The target was a maximum zone-centre phonon frequency without LO shift of 539 cm⁻¹, within 20 cm⁻¹, among 14 crystals that contain titanium. Each candidate was calculated separately with PBE in VASP 6.6.1. The following table gives the volume per atom of the candidates, as found in earlier calculations.

```
candidate,volume per atom (Å³)
MgTiO3 (R-3),10.511
TiGe (zinc blende),24.964
SrTiO3 (Amm2),12.334
Hf2TiC3 (P-3m1),11.785
Zr2HfTiSe8 (P-42m),23.605
Zr2HfTiSe8 (I-42m),23.957
PbTiO3 (cubic perovskite),12.502
TiV (Cmmm),15.165
TiCu (P4/nmm),14.449
TiAlIr2 (P4/mmm),14.535
Ti2InNi2P (R3m),15.721
BaSrHfTiO6 (Pmm2),13.684
KLaTi2O6 (Pmm2),12.341
CaTiSeO2 (P4/mmm),16.160
```

Since earlier results for crystals that contain titanium had mostly paired a larger volume per atom with a lower maximum zone-centre phonon frequency without LO shift, this relation was used to pick the next candidate.

Calculation began with TiCu, whose maximum zone-centre phonon frequency without LO shift came out at 298 cm⁻¹. Since the value was below the target, the search moved to a smaller volume per atom with Hf2TiC3, at 11.785 Å³, which gave 671 cm⁻¹. A straight line through the last two results put the target at a volume per atom of about 12.728 Å³. Of the remaining candidates, PbTiO3 (12.502 Å³) came nearest and gave 462 cm⁻¹. The value lay below the target. SrTiO3, with a smaller volume per atom of 12.334 Å³, was calculated next and gave 543 cm⁻¹. This was the crystal that had been looked for, and the search ended.